**Search over pressure for a target volume per atom in La2TiRuO6 (Fm-3m)**

This entry records the search for the pressure at which the volume per atom of La2TiRuO6 (Fm-3m) reaches 11.678 Å³, within 0.030 Å³. Each run is an LDA calculation performed in VASP 6.6.1. Calculations are available only at the following settings: 0, 5, 10 and 15 GPa.

At 15 GPa, the initial calculation yields 11.013 Å³. So far the result is too low. It is known that pressure lowers the volume per atom. The search therefore moves to 5 GPa, which yields 11.427 Å³. The straight line defined by the last two runs meets the target at approximately −1.1 GPa. The next run is therefore made at 0 GPa, the nearest available setting, giving 11.669 Å³. This lies within the tolerance around the target of 11.678 Å³, and the search ends after three runs.